Task: among 16 crystals of space group C2/m, find one with a density of 5.84 g/cm³, within 0.30 g/cm³. Each candidate is calculated in turn with r2SCAN in the unnamed code. The table below gives the known mean atomic mass of each candidate.

```
candidate      mean atomic mass (u)
Ti3TaMn4                         68
Rb5KF6                           48
Co3PtSi8                         50
Mg5Cd2O7                         33
Mg2V2O7                          24
ZnSnO2                           54
HgSn5Se6                        106
Ba2SrCaAg4Bi4                   139
Ta2Nb3C5                         70
MgNb2O6                          34
Hf2Nb5N7                         66
Ga2O3                            37
Ti3Cr2N5                         32
TaCo2N3                          57
AlGa2Ag3O6                       49
HfCd2SnO6                        62
```

The rule for crystals of space group C2/m is simple. A higher mean atomic mass mostly comes with a higher density. So mean atomic mass guides the search.

First candidate: Hf2Nb5N7. Result: 9.89 g/cm³. Above the target. The next candidate, Mg2V2O7, has a lower mean atomic mass of 24 u. It gives 3.29 g/cm³. A linear estimate from the last two results gives a mean atomic mass of about 40 u. The closest remaining candidate is Ga2O3 (37 u). Its result is 5.93 g/cm³. This crystal fits. The search stops here.